Target: an in-plane stress of -1.143 GPa for RbCl (CsCl type), within 0.090 GPa. Setting: biaxial strain in the (110) plane. Method: PBEsol in Quantum ESPRESSO. Runs can be done only at -2.4, -1.2, +1.2 and +2.4 %, and at no other settings.

Run one is at +1.2 % and comes out at 0.424 GPa. So far the result is too high, and more stretching needs more tensile stress. That points to -1.2 %, and the run there gives -0.507 GPa. A straight line through the last two runs reaches the target at about -2.8 %. The nearest available setting is -2.4 %, which gives -1.115 GPa. So the answer is -2.4 %, with a result of -1.115 GPa. It took three runs to get there.